**Screening crystals of space group R-3m that contain tungsten for a target density of states near the Fermi level**

Among 8 crystals of space group R-3m that contain tungsten, the one with a density of states near the Fermi level of 1.1 states/eV per atom, within 0.1 states/eV per atom, was sought by calculating one candidate after another with PBE in the unnamed code.

The following table gathers the volume per atom of the candidates, taken from earlier calculations.

| candidate | volume per atom (Å³) |
|---|---|
| WMo | 16.4 |
| Hf2W2C3 | 12.8 |
| Nb4WSi5 | 16.8 |
| TiWN2 | 9.9 |
| TaW3 | 16.5 |
| W2SiC | 12.9 |
| Ti3WC4 | 10.2 |
| NbW | 17.5 |

The choice of candidates was guided by a trend seen earlier for crystals of space group R-3m that contain tungsten: where the volume per atom is larger, the density of states near the Fermi level is mostly higher as well.

Starting with Ti3WC4, the calculation yields 0.3 states/eV per atom.

The value is too low, which points to a crystal with a larger volume per atom, and NbW, whose volume per atom is 17.5 Å³, yields 1.2 states/eV per atom.

The value is close enough to 1.1 states/eV per atom to identify this crystal as the one sought, after two runs.